SiC2 (P-3m1): volume per atom against biaxial strain in the (0001) plane

At which biaxial strain in the (0001) plane does the volume per atom of SiC2 (P-3m1) come to 8.952 Å³? The answer is found by calculations with PBEsol in GPAW. A deviation of up to 0.020 Å³ is accepted. The available settings are limited to -1, -0.5, 0, +0.5 and +1 %.

The starting setting is 0 %. The calculated value there is 9.099 Å³. The current value is too high. It is known that stretching a crystal usually gives it more volume. The search therefore moves to -0.5 %, which gives 9.022 Å³.

Fitting a straight line to the last two runs gives an estimate of -0.95 %. The run is made at -1 %, the nearest available setting. The result is 8.942 Å³. This meets the tolerance. The workflow ends the search.

The table below lists all runs described above, in the order in which they were made.

| strain (%) | volume per atom (Å³) |
|---|---|
| 0 | 9.099 |
| -0.5 | 9.022 |
| -1 | 8.942 |